This section looks for a crystal among 11 crystals that contain germanium whose minimum direct gap is 0.95 eV, within 0.10 eV. Candidates are calculated one after another with vdW-DF-C09 in SIESTA 5.4.2. Before these calculations, the crystal structures had been relaxed with PBEsol. Below, each candidate is shown with its mean atomic mass, which is available in advance.

```
candidate          mean atomic mass (u)
Si3Ge3Sn2 (Cm)                       67
SiGeO4 (P2_1)                        27
TaAlGe2O6 (Fm-3m)                    45
ZnGeN2 (R-3m)                        42
YTaGe2O6 (Fm-3m)                     51
MgCdGe2O4 (R3m)                      43
Ru4Si3Ge (R3)                        70
HfGeO4 (P-4m2)                       53
AlCuGeSe4 (I-4)                      68
Mg2GeSnO6 (R3)                       34
ZnGeSn2O6 (R3)                       47
```

Earlier results for crystals that contain germanium show that those with a higher mean atomic mass mostly have a smaller minimum direct gap. This guides the choice of candidates.

The search begins with HfGeO4, which gives 1.11 eV. Too high. The search turns to AlCuGeSe4, whose mean atomic mass of 68 u is higher, and finds 1.02 eV. Here the search is complete. This is the crystal that matches 0.95 eV.